## Search among crystals of space group I-4m2 for a given minimum direct gap

Goal: a minimum direct gap of 2.67 eV, within 0.05 eV, among 9 crystals of space group I-4m2. One candidate per run, calculated with mBEEF in VASP. The mean atomic mass is available for all candidates beforehand:

| candidate | mean atomic mass (u) |
|---|---|
| Mg2Cd3Se5 | 78 |
| Mg2Cd3Te5 | 102 |
| Al2GaP3 | 36 |
| Al2GaAs3 | 58 |
| Mg2Cd3S5 | 55 |
| TiSnO4 | 38 |
| TiGeO4 | 31 |
| Al2GaSb3 | 81 |
| TiSiO4 | 23 |

For crystals of space group I-4m2, the minimum direct gap is mostly smaller where the mean atomic mass is higher, according to earlier results. The next candidate is chosen on this basis.

1. First, Al2GaAs3 is calculated. Its minimum direct gap is 1.81 eV.
2. This is too low, so the next candidate has a lower mean atomic mass: TiSiO4, with 23 u. It gives 2.85 eV.
3. The linear estimate from the last two results is a mean atomic mass of about 29 u. The closest candidate left is TiGeO4, at 31 u, which gives 3.13 eV.
4. For TiGeO4, the result moved the wrong way despite its mean atomic mass, so the rule of thumb is not exact. The search goes on. Since the value is too high, the next candidate is Mg2Cd3S5, whose mean atomic mass is higher (55 u). Result: 2.65 eV.

The crystal therefore meets the target 2.67 eV, which completes the search.